Goal: which of 8 crystals of space group Pbam has an effective hole mass of 4.848 mₑ, within 0.080 mₑ? Effective hole mass calculated one candidate at a time, with PBEsol in Quantum ESPRESSO. Band gap of the candidates, from earlier calculations:

```
candidate,band gap (eV)
Zn2SiO4,2.34
Nb2Pd3S8,0.51
RbTe,0.85
Sr2PbO4,1.51
Ta2O5,3.00
Cs2HgSe2,1.90
Ba2PbO4,1.22
BaTa2O6,2.91
```

We pick using a trend seen before in crystals of space group Pbam. Those with a larger band gap mostly have a larger effective hole mass. The trend is not assumed beyond crystals of space group Pbam.

Run 1 is Zn2SiO4. Its effective hole mass comes out at 1.158 mₑ. Too low a result points to a larger band gap, and Ta2O5, at 3.00 eV, is calculated next, yielding 4.887 mₑ. This is the one. We stop here.